## Target formation energy search in crystals of space group P2/m

Among 14 crystals of space group P2/m, we look for a formation energy of −1.83 eV/atom, to within 0.07 eV/atom, running PBE in SIESTA for one candidate after another.

Each candidate's volume per atom, known from earlier calculations, is shown in the table.

| candidate | volume per atom (Å³) |
|---|---|
| Zr3Hf3CN5 | 12.15 |
| MgInTe2I | 34.17 |
| ZrNbMo2 | 17.75 |
| Hf2TiWN4 | 10.90 |
| Hf4TaNb3Re4 | 18.67 |
| Mg4SiSnO8 | 10.42 |
| Ti2CoRuSi8 | 15.43 |
| Co2PdPbO4 | 11.96 |
| CoIr2RuSi8 | 14.97 |
| Hf2TiTaN4 | 11.05 |
| AgAu3Sn4 | 24.17 |
| Co2NiPbO4 | 11.42 |
| Ir2RuWO8 | 11.05 |
| Ag3Pt | 17.36 |

For crystals of space group P2/m, a larger volume per atom has mostly gone with a higher formation energy in earlier results. The choice is guided by that.

Starting with Ag3Pt gives 0.03 eV/atom.

Too high. Turning to a smaller volume per atom, the next candidate is Mg4SiSnO8 (10.42 Å³), which gives −2.50 eV/atom.

From the last two results, a straight line points to a volume per atom near 12.26 Å³. Running Zr3Hf3CN5, at 12.15 Å³, gives −1.81 eV/atom.

This crystal is the one sought, matching −1.83 eV/atom. The search ends after three runs.